The question here was which of the 11 crystals that contain nitrogen reaches a mean nearest-neighbour distance of 2.277 Å to within 0.020 Å. I used CHGNet 0.3.0 in the chgnet package and calculated the candidates one after the other.

For every candidate the mean atomic mass was known beforehand, as shown in the table.

```
candidate    structure  mean atomic mass (u)
HfTi2Nb3C5N         Cm                  52.3
Ga3AlN4          Pm-3m                  36.5
Ga3As2N          I-4m2                  62.2
Al2GaN3             Cm                  27.6
MnN           wurtzite                  34.5
Lu3InN           Pm-3m                 130.7
Sc4AlInN6         C2/m                  33.8
Nb3CrN4           Imm2                  48.3
TaW2N3           P-6m2                  98.4
ZnSiN2          Pna2_1                  30.4
ZrHf5N6          P-62m                  89.0
```

Earlier results for crystals that contain nitrogen show that those with a higher mean atomic mass mostly have a larger mean nearest-neighbour distance. I used this to guide my choice.

I began the search with Al2GaN3 and obtained 1.911 Å.

Because the result was too low, I looked for a higher mean atomic mass and chose ZrHf5N6 at 89.0 u. I got 2.257 Å.

I took this crystal as the answer, having made two runs.